At which biaxial strain in the (001) plane does the density of TaNbO5 (Pm) reach 5.965 g/cm³, within 0.010 g/cm³? Calculations with MACE-MPA-0 in MACE 0.3.16 answer this. No setting other than -1.5, -0.75, +0.75 and +1.5 % can be run.

A first calculation at +0.75 % yields 5.799 g/cm³.

The current value is too low. Stretching a crystal usually lowers its density, so -1.5 % is the next choice, and it gives 5.968 g/cm³.

This lies close enough to the target of 5.965 g/cm³, and the search is complete after two runs.

Between the runs, an interpolation puts exactly 5.965 g/cm³ near -1.460 %.